The product of resistivity and mean free path of WC (WC type) was calculated with VASP at the LDA level for several values of the pressure, until a value of 23.15 ×10⁻¹⁶ Ω m² was reached within 0.02 ×10⁻¹⁶ Ω m². Only the settings 0, 2.5, 5 and 7.5 GPa could be sampled in the calculations.

The first calculation, performed at 0 GPa, yielded 23.62 ×10⁻¹⁶ Ω m². The first run sat at the edge of the available settings and exceeded the target. The search therefore moved inward to 2.5 GPa, where the result was 23.48 ×10⁻¹⁶ Ω m².

Linear estimation from the last two runs gives approximately 8.4 GPa. The calculation was therefore performed at 7.5 GPa, the nearest setting available, and gave 23.15 ×10⁻¹⁶ Ω m². The deviation from the target of 23.15 ×10⁻¹⁶ Ω m² is smaller than the tolerance, and the search was stopped at this point.